The question is at which pressure the minimum direct gap of GeO2 (Pa-3) reaches 1.458 eV, within 0.030 eV. Calculations with PBE in Quantum ESPRESSO answer it. Structural relaxation had been carried out separately, with PBEsol. Runs could be performed at 0, 3, 6 and 12 GPa and at no other settings.

Starting at 3 GPa, the result is 1.318 eV.

With the value too low and only one run so far, a second run at 6 GPa is needed. It yields 1.458 eV. This meets the target: at 6 GPa the value is 1.458 eV, after two runs in all.